The density of Co4SiGe3 (R3) should reach 8.402 g/cm³, within 0.020 g/cm³. The biaxial strain in the (0001) plane needed for this is found by PBEsol calculations in VASP. Runs can be made at -1, 0, +1 and +2 % and at no other settings.

The run at 0 % comes first and gives 8.638 g/cm³. The value so far is too high. Since stretching a crystal usually lowers its density, the next setting is +1 %, which gives 8.527 g/cm³. A linear estimate from the last two runs gives about +2.1 %. The closest setting available is +2 %, which yields 8.415 g/cm³. With the target of 8.402 g/cm³ met within tolerance, no further run is needed. The search took three runs.